This study addressed the pressure required for a mean nearest-neighbour distance of 2.79 Å in Ta (bcc), within 0.01 Å. The mean nearest-neighbour distance was calculated with PBEsol using VASP. Only the settings 0, 4, 8 and 12 GPa were available for the calculations.

We started at 0 GPa and obtained 2.84 Å. The next step followed from the fact that pressure usually brings the atoms closer together. Given that the value so far was too high, 8 GPa was evaluated and produced 2.81 Å. Drawing a straight line through the last two points gave an estimate of about 13.3 GPa. The nearest available setting was 12 GPa, which gave 2.79 Å. This met the target of 2.79 Å within the tolerance, completing the search after three runs.